Selection from crystals that contain silicon by band gap

Among 10 crystals that contain silicon, one with a band gap of 4.57 eV to within 0.20 eV was sought. Candidates were calculated one at a time with HSEsol in the unnamed code. Structural relaxation had been carried out separately with PBEsol, prior to the calculations reported here.

The mean atomic mass is already known for every candidate and is listed below.

\begin{tabular}{lr}
\hline
candidate & mean atomic mass (u) \\
\hline
Si2Ge3 (R3m) & 55 \\
LuScSi2O7 (C2) & 35 \\
YScSiGeO7 (P1) & 32 \\
TiSiC2 (R3m) & 25 \\
Si2Ge3Sn (Cmc2\_1) & 65 \\
Si4Ge (R-3m) & 37 \\
ZrHfSi2O8 (C222) & 38 \\
Hf2SiSnO8 (Cmm2) & 53 \\
Si3Ge (R3m) & 39 \\
Si3N4 (Fd-3m) & 20 \\
\hline
\end{tabular}

The choice of candidates was guided by earlier results for crystals that contain silicon, in which those with a higher mean atomic mass mostly show a smaller band gap.

The search opens with ZrHfSi2O8, whose band gap comes out at 5.24 eV.

The value lies above the target. The search therefore moves to Hf2SiSnO8, whose mean atomic mass of 53 u is higher, and obtains 4.61 eV.

The search thus ends with this crystal, which meets the target within the tolerance.